**Which of the crystals of three elements has the wanted elastic constant C33?**

We search 11 crystals of three elements for an elastic constant C33 of 294 GPa, within 10 GPa, using MACE-MPA-0+D3(BJ) calculations in MACE 0.3.16, one candidate after another.

For each candidate, the mean nearest-neighbour distance was obtained in earlier calculations. The values are collected here.

```
candidate        mean nearest-neighbour distance (Å)
ScAl5N6 (R32)                                   1.91
GeSnO3 (R32)                                    2.02
ScGa5N6 (R3)                                    1.95
Hg2PbI6 (R3m)                                   3.10
BiAsTe2 (P3m1)                                  2.95
MgZn5O6 (R3)                                    1.98
AlInO3 (R-3)                                    1.94
GeBiTe3 (P-31m)                                 2.69
Al2CS (P3m1)                                    2.02
SnPbI6 (R3)                                     2.94
Ga7InSe8 (P3m1)                                 2.48
```

In earlier results for crystals of three elements, crystals with a larger mean nearest-neighbour distance mostly show a lower elastic constant C33. That is the rule used here to select candidates.

First, Ga7InSe8 is calculated, giving 48 GPa. Since the result is too low, we pick a crystal with a smaller mean nearest-neighbour distance, namely ScAl5N6 (1.91 Å), and get 284 GPa. Since the result lies within the tolerance, the search is over and this crystal is the one sought.